At what thickness of a film with (010) faces does the density of states near the Fermi level of TaWMo (Fmm2) come to 0.792 states/eV per atom, within 0.020 states/eV per atom? This is settled by calculations with PBEsol in VASP. Runs could be performed at 4.5, 6.8, 9.1 and 11.3 Å and at no other settings.

The search starts at 11.3 Å, which gives 0.738 states/eV per atom.

The first run, at the extreme end of the available settings, gives a value below the target, so only the settings on one side remain. The next is 9.1 Å, which gives 0.800 states/eV per atom.

With this value inside the tolerance, no further runs are needed.